The task: find the share of Au replaced by Co at which Au (fcc) has a transverse speed of sound of 1.76 km/s, to within 0.07 km/s. We compute with EAM in LAMMPS. The set of possible settings consists of 0, 50, 75 and 100 % and nothing in between.

We begin with 100 %. The result is 2.62 km/s.
The run at the extreme setting returns a value above the target. This leaves settings on one side only, and the next candidate there is 50 %. It yields 1.79 km/s.
This matches the target 1.76 km/s within the tolerance, so no further run is needed. The search uses two runs.